## The density across crystals of space group P4/mmm and the search for a desired value

There are 12 crystals of space group P4/mmm to choose from, and the aim is a density of 6.591 g/cm³, within 0.200 g/cm³. Each candidate's density is computed separately at the PBEsol+D3 level in SIESTA.

For each candidate, the mean atomic mass is available beforehand, as shown below.

```
candidate,mean atomic mass (u)
La2AsN,91.7
Ca6SiSnO2,41.9
Rb4HCl3,56.2
GaAlN2,31.2
Rb2GeSnBr6,84.2
Cd2SeS,84.0
CaMgS2,32.1
BaSrCl4,61.1
KNaH2,16.0
Rb2ClF,56.3
Rb4KNaAu2O2,83.0
SrCaS2,48.0
```

The choice is guided by earlier results for crystals of space group P4/mmm, in which the density is mostly higher where the mean atomic mass is higher. For KNaH2, the first crystal calculated, the density is 1.483 g/cm³. The value lies below the target, and La2AsN, whose mean atomic mass of 91.7 u is higher, is tried next. The result is 6.506 g/cm³. This is the crystal that was looked for, and no further candidates need be examined.